The search asks which of 12 crystals of three elements has a minimum direct gap of 2.7 eV, within 0.2 eV. The minimum direct gap is calculated with PBE in GPAW 26.7.0 with local orbitals, one candidate at a time. Structural relaxation was done in a separate, earlier step with PBEsol, and the values here were computed on the resulting structures.

For every candidate, the mean atomic mass is known in advance and is listed in the following table.

<table>
<tr><th>candidate</th><th>structure</th><th>mean atomic mass (u)</th></tr>
<tr><td>TiSi3C4</td><td>P3m1</td><td>22.5</td></tr>
<tr><td>Pb2SeS</td><td>P4/mmm</td><td>131.4</td></tr>
<tr><td>TiSi3O8</td><td>C2</td><td>21.7</td></tr>
<tr><td>Al2CO</td><td>P-6m2</td><td>20.5</td></tr>
<tr><td>Si3GeO8</td><td>C2</td><td>23.7</td></tr>
<tr><td>TiSi3O8</td><td>Cmmm</td><td>21.7</td></tr>
<tr><td>MgZnSe2</td><td>P3m1</td><td>61.9</td></tr>
<tr><td>Zn4TeSe3</td><td>Cm</td><td>78.3</td></tr>
<tr><td>Si2CO6</td><td>C222</td><td>18.2</td></tr>
<tr><td>CaZn2As2</td><td>P-3m1</td><td>64.1</td></tr>
<tr><td>K2PtH4</td><td>I4/mmm</td><td>39.6</td></tr>
<tr><td>ZrCoSb</td><td>half-Heusler</td><td>90.6</td></tr>
</table>

Earlier results for crystals of three elements show that those with a higher mean atomic mass mostly have a smaller minimum direct gap, and this guided the choice of candidates.

For Si3GeO8, the first crystal tried, the result is 4.9 eV.

Being above the target, this calls for a higher mean atomic mass. The next candidate is therefore CaZn2As2, whose mean atomic mass of 64.1 u leads to 0.5 eV.

The last two results, joined by a straight line, point to a mean atomic mass of about 43.9 u. Since K2PtH4 comes nearest among those left, with 39.6 u, it is calculated next and gives 2.6 eV.

That result matches the target of 2.7 eV, so this crystal is the one that was sought.